Question: at which shear strain between [001] and [100] does the mean nearest-neighbour distance of InTlS2 (I4/mcm) reach 2.678 Å, within 0.001 Å? We answer it with calculations using PET-OMAD-S in UPET. The available settings are 0, +1.5, +3 and +4.5 %. There are no runs at any other setting.

The first run is at 0 % and gives 2.699 Å. Too high at an extreme setting means the search can only move one way. The next run uses +1.5 % and returns 2.693 Å.

A linear estimate from the last two runs gives about +5.3 %. The closest available setting is +4.5 %, and it gives 2.678 Å. That is within the tolerance, so the search stops here.